The aim here is to find at which share of Br replaced by Cl the density of CsPbBr3 (cubic perovskite) comes to 4.28 g/cm³, within 0.03 g/cm³. I answer this with PBE calculations in Quantum ESPRESSO. Calculations can be carried out only at the following settings: 0, 33.3, 66.7 and 100 %.

The initial calculation at 100 % resulted in 3.94 g/cm³.

My first run, at an end of the range of settings, fell short of the target. With every remaining setting on one side of it, I continued with 33.3 % and obtained 4.29 g/cm³. The result agrees with the target within the tolerance, and the search was complete after two runs.